We want the biaxial strain in the (001) plane at which Na3BiO4 (Cmmm) has a maximum zone-centre phonon frequency without LO shift of 533.4 cm⁻¹, give or take 0.8 cm⁻¹. To find it we run PET-OMat-S calculations with UPET 0.3.1. What we have to work with is a fixed set of settings, namely -2.4, -1.6, -0.8 and 0 %.

Our opening run at 0 % yields 530.4 cm⁻¹. An extreme setting was tried first, and its value is too low. The search therefore moves to the remaining side, starting with -1.6 %, which yields 538.5 cm⁻¹. The linear estimate from the last two runs is about -0.59 %. We take -0.8 %, as close as we can get, which gives 533.6 cm⁻¹. That result is within the tolerance, and the search ends.